The question here is at which pressure the volume per atom of AlInO3 (P6_3/mmc) reaches 11.197 Å³, within 0.020 Å³. I answered it with PET-OMat-S calculations in UPET 0.3.1. Only a fixed set of settings could be run, namely 0, 1.5, 3 and 4.5 GPa.

At 0 GPa, the first calculation yielded 11.244 Å³. It is known that pressure lowers the volume per atom. Because the current value was too high, this pointed to 3 GPa as the next setting, and the run there gave 11.066 Å³. The results at 0 GPa and 3 GPa enclose the target. A run at 1.5 GPa, between them, gave 11.153 Å³. The search ended without a match. The target of 11.197 Å³ falls between the results for the neighbouring settings 0 GPa and 1.5 GPa, but both lie outside the tolerance. I report 1.5 GPa as the closest, at 11.153 Å³, and linear interpolation places the target near 0.8 GPa.

The complete sequence of runs is given below.

| pressure (GPa) | volume per atom (Å³) |
|---|---|
| 0 | 11.244 |
| 3 | 11.066 |
| 1.5 | 11.153 |